The question here is which of 8 crystals of two elements has a band gap of 5.66 eV, within 0.20 eV. We calculate the band gap one candidate at a time with LDA in the unnamed plane-wave code. We don't have to calculate the mean atomic mass. It is already known for all candidates:

| candidate | structure | mean atomic mass (u) |
|---|---|---|
| SiO2 | Cmc2_1 | 20.03 |
| YGa | Cmcm | 79.31 |
| P2O5 | Fdd2 | 20.28 |
| BaO2 | I4/mmm | 56.44 |
| TaN | P-62m | 97.48 |
| In2O3 | corundum | 55.53 |
| AlNi3 | Fm-3m | 50.77 |
| SnS | Pnma | 75.38 |

We can use a trend from earlier results: among crystals of two elements, when the mean atomic mass goes up, the band gap mostly goes down. So when the band gap should be smaller, we pick a candidate whose mean atomic mass is higher. First up is SnS, with a band gap of 0.65 eV. As the result falls short of the target, SiO2, with a lower mean atomic mass of 20.03 u, is calculated next and gives 5.73 eV. This is the crystal we were looking for, so the search ends here.